The aim is to find, among 13 crystals of space group I-42d, one with a density of 5.31 g/cm³, within a tolerance of 0.10 g/cm³. The calculations use PBE in VASP and are done one candidate at a time. The table below gives the mean atomic mass of every candidate, which is known beforehand.

| candidate | mean atomic mass (u) |
|---|---|
| PbO | 112 |
| Ga2AsN | 57 |
| PbTe2 | 154 |
| GaCuSe2 | 73 |
| CO2 | 15 |
| SiGe3 | 61 |
| ZnCdSe2 | 84 |
| P | 31 |
| CdSiP2 | 51 |
| B2AsN | 28 |
| ZnGeP2 | 50 |
| ZnSiP2 | 39 |
| Ga2PN | 46 |

For crystals of space group I-42d, earlier results suggest that a higher mean atomic mass usually comes with a higher density, and the search follows this. We start with CO2. Its density is 3.10 g/cm³. Too low. Moving to a higher mean atomic mass, the search takes ZnCdSe2, at 84 u, which returns 5.24 g/cm³. This crystal is the one the search was for. It took two runs to find it.